# Strain along [1-100] under uniaxial stress needed for a target mean nearest-neighbour distance of GaIn3Te2Se2 (P3m1)

The question is at which strain along [1-100] under uniaxial stress the mean nearest-neighbour distance of GaIn3Te2Se2 (P3m1) comes to 2.6862 Å, within 0.0010 Å. The runs use r2SCAN+rVV10 in the unnamed code. Only the settings -4.5, -3, -1.5 and 0 % can be computed.

Run 1 is at −3 %. It gives 2.6713 Å. The value is too low. We know that stretching a crystal usually moves its atoms apart. So we move to 0 %. The result is 2.6855 Å. This is close enough. The search stops.